Finding the strain along [11-20] under uniaxial stress that sets the density of NaLiTa2O6 (R3)

For NaLiTa2O6 (R3) we seek the strain along [11-20] under uniaxial stress that brings its density to 7.278 g/cm³, allowing a tolerance of 0.009 g/cm³. The calculations are run with PET-OMAD-S in UPET. Only the settings -4.5, -3, -1.5 and 0 % can be computed. Intermediate values are not available.

The opening run is made at −4.5 %, and it returns 7.331 g/cm³.

It is known that stretching a crystal usually lowers its density. With the present result too high, that points us towards −1.5 %, and the calculation there gives 7.215 g/cm³.

From a linear estimate, about −3.1 % should hit the target. The closest available setting is −3 %, and its result is 7.274 g/cm³.

This lies within the tolerance, so we are finished after three runs.